## Matching a chosen substitution energy within a set of point defects in crystals that contain oxygen

This search goes through 13 point defects in crystals that contain oxygen looking for a substitution energy of 4.360 eV within 0.400 eV. The substitution energy of each candidate comes from a separate LDA calculation in SIESTA 5.4.2.

Each candidate's distance to the site's neighbours is known from previous calculations and is listed below.

```
candidate  crystal structure                                                             defect  mean distance to neighbours (Å)
SnO2                    Cmmm  Sb-doped, +1% biaxial strain in the (110) plane, cell of 24 atoms                           2.0666
TiSnO4                  Cmmm                                         Zr-doped, cell of 24 atoms                           2.0682
Ba2AlSbO6              Fm-3m                                         Cd-doped, cell of 40 atoms                           2.1137
GeSn3O8                 Immm                                         Ta-doped, cell of 24 atoms                           1.9834
HfSnO4                Pmn2_1                                         In-doped, cell of 24 atoms                           2.1371
Mg4GeSnO8               P3m1                                         Li-doped, cell of 28 atoms                           2.2448
MgO2                    Pa-3                                         Pb-doped, cell of 48 atoms                           2.4175
Na3ClO                 Pm-3m                                         Br-doped, cell of 40 atoms                           3.1314
Sr2HfSnO6               I4/m                                         Pb-doped, cell of 40 atoms                           2.1309
CdSn5O6                 Pmm2                                          N-doped, cell of 24 atoms                           2.1977
WO3                     Pmmn  Ta-doped, −1% biaxial strain in the (100) plane, cell of 32 atoms                           1.9494
Bi2BrClO2               P4mm                                         Hf-doped, cell of 24 atoms                           2.0665
BaMoO4                I4_1/a                                         Na-doped, cell of 24 atoms                           2.6022
```

For point defects in crystals that contain oxygen, earlier calculations suggest that distance to the site's neighbours and substitution energy tend to rise together. The choice of the next candidate follows this trend.

To begin, we calculate Ta-doped GeSn3O8 and obtain −4.060 eV. That is too low, so we move to a crystal with a larger distance to the site's neighbours: Na-doped BaMoO4, at 2.6022 Å. It gives 6.123 eV. The last two results, joined by a straight line, point to a distance to the site's neighbours near 2.4951 Å. Running Pb-doped MgO2, whose distance to the site's neighbours of 2.4175 Å is the nearest among those left, gives 5.214 eV. A straight line through the last two results puts the target at a distance to the site's neighbours of about 2.2440 Å. Of the candidates left, Li-doped Mg4GeSnO8 comes nearest with 2.2448 Å, and it gives 4.531 eV. The result lies within the tolerance, which makes this crystal the answer.